Target: an elastic constant C33 of 107.1 GPa for Si2GeSn (P-4m2), within 2.0 GPa. The biaxial strain in the (001) plane is varied. Runs use PBEsol in Quantum ESPRESSO. Runs are available only at -2, -1, 0, +1 and +2 %.

At 0 %, the first run gives 115.7 GPa. That is too high. One run does not show which way to go. A second run is made at +2 %. It gives 98.5 GPa. The last two runs, joined by a straight line, point to about +1.0 %. The closest available setting is +1 %, which gives 107.8 GPa. That is close enough to 107.1 GPa. Search done after three runs.